Target density of EuAl9Co2 (P6/mmm): scan over strain along [1-100] under uniaxial stress

We searched for the strain along [1-100] under uniaxial stress that brought the density of EuAl9Co2 (P6/mmm) to 4.05 g/cm³, within 0.01 g/cm³, using PBE calculations in VASP 6.6.1. Only the settings 0, +1.5, +3 and +4.5 % were accessible to the calculations.

At 0 %, the first calculation gave 4.08 g/cm³. The value at that point was too high. Since stretching a crystal usually lowers its density, the next run used +1.5 %, which gave 4.06 g/cm³. The value fell within the tolerance around the target of 4.05 g/cm³, which ended the search.